We seek the pressure for which the shortest interatomic distance of NiBi3 (Pnma) equals 2.601 Å within 0.001 Å. The calculations are done with PBEsol using the unnamed code. Runs were possible only at the settings 0, 0.3, 0.7, 1.5 and 3 GPa.

The starting point is 0 GPa. It gives 2.608 Å.

The value obtained so far is too high. Since pressure usually brings the atoms closer together, the search moves to 0.3 GPa. This run gives 2.606 Å.

A straight line through the last two runs reaches the target at about 1.05 GPa. The nearest available setting is 0.7 GPa. It gives 2.605 Å.

A linear estimate from the last two points puts the target near 2.30 GPa. We run at 3 GPa, the closest setting available. The result is 2.593 Å.

Fitting a straight line to the last two runs points to about 1.47 GPa. We take 1.5 GPa as the nearest option. The result is 2.601 Å.

The tolerance is met, and the search stops after five runs.